# Finding the biaxial strain in the (001) plane at which Co4NiSi10 (Immm) reaches a target mean nearest-neighbour distance

The question is which biaxial strain in the (001) plane gives Co4NiSi10 (Immm) a mean nearest-neighbour distance of 2.312 Å, with a tolerance of 0.001 Å. MACE-MPA-0 calculations in MACE 0.3.16 settle it. The choice is limited to -1.6, -0.8, 0, +0.8 and +1.6 %, since calculations are possible at these settings and at no others.

The first run, at -1.6 %, gives 2.304 Å. It is known that stretching a crystal usually moves its atoms apart. Because the current value is too low, the next run used -0.8 % and obtained 2.312 Å. That result is within the tolerance, and the search stops after two runs.